This work finds, by PBEsol calculations with VASP, the strain along [001] under uniaxial stress for which the transverse strain of Ga3AlN4 (Cm) equals −0.479 % to within 0.070 %. The accessible settings are limited to -3, -1.5, +1.5 and +3 %.

Initially, at +1.5 %, the value is −0.357 %.
Physical reasoning sets the next step: a crystal that is stretched in one direction usually shrinks across it. As the value is too high, the search continues at +3 % and obtains −0.701 %.
For the target of −0.479 %, the two neighbouring settings +1.5 % and +3 % give results on either side, both outside the tolerance. Closest among them is +1.5 %, with −0.357 %. Drawing a straight line between the two results gives about +2.0 %.